This search targets a volume per atom of 10.706 Å³ (within 0.040 Å³) for CoCu (Cmmm) by varying the pressure. All runs use PBEsol in VASP 6.6.1. For this question I was limited to 0, 5, 10 and 20 GPa.

The initial run at 0 GPa gives a value of 10.966 Å³. At this point my result was too high. It is known that pressure lowers the volume per atom, so the next setting I chose was 10 GPa, and it yielded 10.466 Å³.

Drawing a straight line through the two most recent results, I place the target at about 5.2 GPa. The calculation at 5 GPa, the closest setting available, yields 10.699 Å³. The result agrees with 10.706 Å³ within the tolerance, which concluded the search. In total I made three runs.